# Which pressure puts the mean nearest-neighbour distance of CoNiRuSi6 (I4mm) where I want it

Question for this entry: at which pressure does the mean nearest-neighbour distance of CoNiRuSi6 (I4mm) come to 2.297 Å (within 0.001 Å)? I answer it with PBEsol runs in VASP. I can only run the calculations at 0, 1.5, 3, 4.5 and 6 GPa.

At 0 GPa the result is 2.322 Å. Result is too high. From physics, pressure usually brings the atoms closer together. Next I ran 1.5 GPa, and it gave 2.315 Å. The last two runs, joined by a straight line, point to about 5.4 GPa. The closest I can take is 6 GPa, which gives 2.297 Å. Good enough: the result is within tolerance, and I made three runs in total.

For the record, these are all the runs in the order they were made.

| pressure (GPa) | mean nearest-neighbour distance (Å) |
|---|---|
| 0 | 2.322 |
| 1.5 | 2.315 |
| 6 | 2.297 |